I looked for one of 11 crystals of three elements with a minimum direct gap of 1.04 eV within 0.10 eV, calculating the candidates one by one with r2SCAN in VASP. The crystal structures themselves come from an earlier relaxation with PBEsol.

The mean atomic mass of each candidate, which was already available, is shown in the table that follows.

| candidate | structure | mean atomic mass (u) |
|---|---|---|
| AlIn2N3 | Cmc2_1 | 49.77 |
| ZrSi3O8 | Cmmm | 25.29 |
| Cd3TeO6 | P2_1/c | 56.08 |
| InCuF4 | C2/m | 42.39 |
| Si3CO8 | P3m1 | 18.69 |
| HfSn3O8 | P-4m2 | 55.22 |
| Al4GaAs5 | I-4 | 55.23 |
| Zr3TiO8 | P-4m2 | 37.46 |
| IrSbTe | Pca2_1 | 147.19 |
| HfSi5N8 | I-4 | 30.78 |
| LaScSe3 | P3m1 | 84.16 |

I chose candidates with one trend in mind: in earlier results for crystals of three elements, those with a higher mean atomic mass tend to have a smaller minimum direct gap. The first candidate was AlIn2N3, with a minimum direct gap of 1.39 eV. That is too high, so the next candidate had a higher mean atomic mass: Cd3TeO6, at 56.08 u. It gave 1.26 eV. Too high, so I moved to a crystal with a higher mean atomic mass, namely LaScSe3 (84.16 u), which gave 1.83 eV. So LaScSe3 broke the rule of thumb by moving away from the target, and the mean atomic mass isn't all that matters. The search carries on from here. Being above the target, this pointed towards a higher mean atomic mass, so I took IrSbTe next, with a mean atomic mass of 147.19 u, and got 1.00 eV. This crystal fits the target, so no further candidates needed checking.